## Screening of crystals that contain cadmium for a target mean nearest-neighbour distance

The objective was a mean nearest-neighbour distance of 2.336 Å, within 0.030 Å, from one of 11 crystals that contain cadmium. Candidates were calculated one after another in the unnamed plane-wave code with PBEsol. The table below gives the known mean atomic mass for every candidate.

\begin{tabular}{lr}
\hline
candidate & mean atomic mass (u) \\
\hline
Zn2CdTe3 (P6\_3mc) & 104.33 \\
MgZnCdO3 (Cm) & 41.68 \\
KCd4P3 (R-3m) & 72.71 \\
CdCu2SnS4 (I-42m) & 60.81 \\
CdZnS2 (P3m1) & 60.48 \\
Zn3CdO4 (P4/mmm) & 46.57 \\
Cd5Te3Se2 (I-4m2) & 110.28 \\
CaCd2 (P6\_3/mmc) & 88.30 \\
ZnCd2Te3 (P3m1) & 112.17 \\
Cd2NiH4 (Cmmm) & 41.08 \\
CdCo6Cu2Si3 (Cmmm) & 56.45 \\
\hline
\end{tabular}

The candidates were ordered using a trend found in earlier results for crystals that contain cadmium: those with a higher mean atomic mass mostly had a larger mean nearest-neighbour distance. ZnCd2Te3 was calculated first. Its mean nearest-neighbour distance came out at 2.718 Å. Since the value exceeded the target, CaCd2 was chosen for its lower mean atomic mass of 88.30 u. The result was 3.064 Å. The result for CaCd2 moved away from the target, contrary to the rule of thumb, so the mean atomic mass was not all that counted. The search continued. To bring the value down, a lower mean atomic mass was needed. Cd2NiH4, at 41.08 u, was calculated and returned 1.737 Å. By linear estimate, the target corresponded to a mean atomic mass of about 62.39 u. CdCu2SnS4 was the closest remaining match at 60.81 u and gave 2.332 Å. This crystal matched the requirement, and the search ended after four runs.